Share of Al replaced by In needed for a given lattice parameter a in AlP (zinc blende)

This entry records a search for the share of Al replaced by In at which AlP (zinc blende) attains a lattice parameter a of 5.6564 Å to within 0.0200 Å, using PBEsol in GPAW 26.7.0. For this question the available runs cover 0, 25, 50, 75 and 100 % only.

The search begins at 25 %, where the result is 5.5692 Å.

That falls short of the target, but one run alone does not reveal the direction to take. A second run at 50 % yields 5.6658 Å.

The result lies within the allowed deviation from the target, so the search ends after two runs.

By interpolation, a setting of about 47.6 % would give exactly 5.6564 Å.